The goal is a density of 6.611 g/cm³, within 0.400 g/cm³, among 14 crystals of two elements. We calculate candidates one by one with r2SCAN in VASP.

The table lists the mean atomic mass of each candidate, which is already known.

| candidate | mean atomic mass (u) |
|---|---|
| HgO (rock salt) | 108 |
| CoPt7 (Fm-3m) | 178 |
| Si5Pb (P3m1) | 58 |
| AlIr (P2_13) | 110 |
| CdSe (NiAs type) | 96 |
| IrSn2 (fluorite) | 143 |
| Cu5Pt (P2/m) | 85 |
| CdCu (CsCl type) | 88 |
| SiGe (P6_3mc) | 50 |
| Li2Cd5 (P4/mbm) | 82 |
| InAg (P2/m) | 111 |
| Ag3Sn (Cu3Au type) | 111 |
| AlAg3 (Pmmn) | 88 |
| AlSb (zinc blende) | 74 |

For crystals of two elements, earlier results link a higher mean atomic mass to a higher density in most cases, and we pick candidates accordingly. First comes Ag3Sn, with a result of 9.750 g/cm³. This is too high, so we move to a crystal with a lower mean atomic mass: AlAg3, with 88 u. It gives 8.754 g/cm³. Too high, so we pick AlSb, with a lower mean atomic mass of 74 u, and get 4.178 g/cm³. From the last two points, a straight line gave about 81 u for the mean atomic mass at the target. Li2Cd5, with 82 u, was nearest among those left and gave 6.613 g/cm³. This crystal meets the target of 6.611 g/cm³, so the search ends after four runs.